**A search among mercury-doped crystals for a given substitution energy**

The aim of this search is to find which of 14 mercury-doped crystals has a substitution energy of 4.7 eV, within 0.2 eV. The substitution energy is calculated for one candidate at a time with PBEsol in Quantum ESPRESSO 7.5. The table below records the distance to the site's neighbours of the candidates, taken from earlier calculations.

```
candidate   crystal structure                      defect  mean distance to neighbours (Å)
CsCdF3       cubic perovskite  Hg-doped, cell of 35 atoms                           2.2961
ScGa2InO6                  R3  Hg-doped, cell of 40 atoms                           2.2959
Al2Ga3InN6               P3m1  Hg-doped, cell of 48 atoms                           2.2003
Ti4C3                    R-3m  Hg-doped, cell of 28 atoms                           2.3826
InCuSe2                 I-42d  Hg-doped, cell of 32 atoms                           2.6447
GaInCu2O4               P-3m1  Hg-doped, cell of 32 atoms                           2.2768
AlBP2                   P-4m2  Hg-doped, cell of 32 atoms                           2.4439
NaAgH2O2             P2_12_12  Hg-doped, cell of 36 atoms                           2.4184
NaLaO2                   R-3m  Hg-doped, cell of 28 atoms                           2.7574
Na3AgO                  Pm-3m  Hg-doped, cell of 35 atoms                           3.3372
Cu2ZnSnS4               I-42m  Hg-doped, cell of 32 atoms                           2.5245
LaAlO3                 I4/mcm  Hg-doped, cell of 40 atoms                           2.1621
InCu3O2                  R-3m  Hg-doped, cell of 24 atoms                           2.7907
Zn2Cd2SeS3               P3m1  Hg-doped, cell of 32 atoms                           2.5492
```

Among mercury-doped crystals, earlier results indicate that a larger distance to the site's neighbours mostly goes with a lower substitution energy. The selection of candidates is guided accordingly.

The first candidate is Hg-doped Zn2Cd2SeS3, whose substitution energy comes out as 1.1 eV. The result lies below the target. Accordingly, Hg-doped LaAlO3 was selected, whose distance to the site's neighbours of 2.1621 Å is smaller. Its calculation yielded 10.7 eV. A straight line through the last two results places the target at a distance to the site's neighbours of about 2.4040 Å. Of the remaining candidates, Hg-doped NaAgH2O2 comes nearest, at 2.4184 Å, and it gave 0.5 eV. From a linear estimate through the last two points, a distance to the site's neighbours of about 2.3129 Å is expected to meet the target. Hg-doped CsCdF3, with 2.2961 Å, lies closest, and it gave 2.3 eV. Since the value falls short of the target, the next candidate was chosen with a smaller distance to the site's neighbours. This is Hg-doped Al2Ga3InN6, at 2.2003 Å, and the result was 4.7 eV. This crystal is therefore the one sought, and the search is concluded after five runs.